The task is to find the pressure at which HgSe (zinc blende) has a density of 8.757 g/cm³. A deviation of 0.050 g/cm³ is allowed. Each run is a calculation with PBEsol, done in VASP. The runs can be done at 0, 2, 4, 6 and 8 GPa. No other settings are possible.

We start at 0 GPa. The result is 7.999 g/cm³. We have a value that is too low. It is known that pressure raises the density. This points to 2 GPa as the next setting. That run gives 8.289 g/cm³. The last two runs define a straight line. On it, the target lies at roughly 5.2 GPa. The closest setting we can use is 6 GPa, which gives 8.772 g/cm³. This is within the tolerance, so the search ends.